For CoNi3B2 (Fmm2), the question is which strain along [001] under uniaxial stress yields a mean nearest-neighbour distance of 2.1228 Å within 0.0004 Å. Calculations with PET-OMat-S, carried out in UPET 0.3.1, provide the answer. Calculations are available only at the following settings: -2, -1, 0, +1 and +2 %.

We begin at 0 %, where the calculation yields 2.1203 Å. The current value is too low, and the physics offers a clear guide here: stretching a crystal usually moves its atoms apart. Following this, the search turns to +1 %, where the value is 2.1221 Å. The change was in the right direction but too small, so we go on to +2 % and obtain 2.1241 Å. The settings +1 % and +2 % are neighbours in the available range, and the target of 2.1228 Å lies between their results, yet neither result falls within the tolerance. The closest is +1 %, with 2.1221 Å. A straight line between the two results would reach the target at about +1.3 %.

All runs mentioned in this section appear in the table below, listed chronologically.

```
strain (%)  mean nearest-neighbour distance (Å)
0                                        2.1203
1                                        2.1221
2                                        2.1241
```